The task is to find, among 8 crystals that contain lutetium, a crystal with an effective electron mass of 0.59 mₑ. The tolerance is 0.03 mₑ. The calculations use LDA in FLEUR, one candidate at a time. All structures had already been relaxed with PBEsol. This is a different method from the one used for the values.

The table below gives the band gap for each candidate. These values come from earlier calculations.

```
candidate     structure  band gap (eV)
La2LuYO6             Pm          3.853
KLuTe2             R-3m          1.100
Lu2InN3           P-3m1          1.031
LuYO3            P2_1/m          4.077
LuScO3           P2_1/m          3.680
LuYO3              P3m1          4.130
LuScO3             P3m1          3.479
LuNiP      half-Heusler          0.529
```

Earlier results for crystals that contain lutetium show a pattern. Those with a larger band gap mostly have a larger effective electron mass. This guides our choice among them.

The search begins with La2LuYO6, which gives 1.29 mₑ.

Since the result is too high, the next candidate has a smaller band gap. It is LuNiP, whose band gap is 0.529 eV. The calculation gives 0.61 mₑ.

This is within the tolerance of the target. This crystal is the one we were looking for.